At which strain along [001] under uniaxial stress does the mean nearest-neighbour distance of CuBiTeO (P4/nmm) reach 2.5175 Å, within 0.0005 Å? I answered this with PBE calculations in VASP 6.6.1. I have -3, -1.5, 0, +1.5 and +3 % to choose from when setting up runs, and nothing in between.

First run: 0 %, result 2.5223 Å. The result so far is too high. Since stretching a crystal usually moves its atoms apart, I moved to -1.5 %, which gives 2.5199 Å. From a linear estimate over the last two runs, the target should be near -3.0 %. The nearest setting I can use is -3 %: 2.5177 Å. That is close enough to 2.5175 Å, so I ended the search here.